Our task is to find the biaxial strain in the (001) plane that brings the density of Pt2SnPb7 (Cm) to 11.532 g/cm³, within 0.010 g/cm³. Each trial is a calculation with PBEsol, run in CP2K 2026.2. Not every setting can be computed. The runs are limited to -1, -0.5, 0, +0.5 and +1 %.

The first run, at +1 %, gives 11.474 g/cm³.

Here the result is too low. Since stretching a crystal usually lowers its density, we can tell where to look rather than guess. The next run uses +0.5 %, and it yields 11.531 g/cm³.

We are now within the tolerance, and the search is complete.